Films with (111) faces screened for a given surface energy

The question is which of 14 films with (111) faces has a surface energy of 1.58 J/m², within 0.05 J/m². The surface energy is calculated for one candidate at a time with SevenNet-0 in SevenNet 0.13.0.

Values of mean nearest-neighbour distance, known for each candidate from previous calculations, are summarised in the following table.

```
candidate   crystal structure    film  mean nearest-neighbour distance (Å)
SrBi3(111)         Cu3Au type   5.8 Å                               3.3794
SrCa3(111)         Cu3Au type  12.9 Å                               3.9012
LaPb3(111)         Cu3Au type   5.7 Å                               3.2144
NiPt3(111)         Cu3Au type   4.5 Å                               2.5821
PbF2(111)            fluorite  13.8 Å                               2.4947
Co3Pt(111)         Cu3Au type   8.3 Å                               2.4767
LaIn3(111)         Cu3Au type   8.3 Å                               3.2835
NiMo3(111)         Cu3Au type   6.6 Å                               2.6449
Ge(111)                 Pm-3m   4.6 Å                               2.5718
CeB6(111)               Pm-3m   4.8 Å                               1.7699
Al(111)                   fcc  16.2 Å                               2.8361
CeO2(111)            fluorite   6.3 Å                               2.3135
Cu3Au(111)         Cu3Au type   4.3 Å                               2.5853
Fe3Pt(111)         Cu3Au type   8.6 Å                               2.5148
```

The candidates were chosen with the help of a trend seen in earlier results for films with (111) faces: where the mean nearest-neighbour distance is larger, the surface energy is mostly lower.

The search is started with PbF2(111). Its surface energy is found to be 0.21 J/m².

The value lies below the target, and a candidate with a smaller mean nearest-neighbour distance is taken: CeB6(111) (1.7699 Å), which gives 1.57 J/m².

The target of 1.58 J/m² is met within the tolerance, so this crystal is the one that was looked for.